The question addressed is which biaxial strain in the (100) plane brings the band gap of InB2N3 (Cmc2_1) to 1.10 eV, within 0.04 eV. Answers are obtained from r2SCAN calculations carried out in the unnamed plane-wave code. Calculations are available only at the following settings: -1.5, -0.75, 0, +0.75 and +1.5 %.

Starting at 0 %, one obtains 1.34 eV. The value is too high. Since one run alone does not indicate the direction, a further calculation is performed at +0.75 %. It yields 1.12 eV. The result lies within the tolerance, so the search is concluded.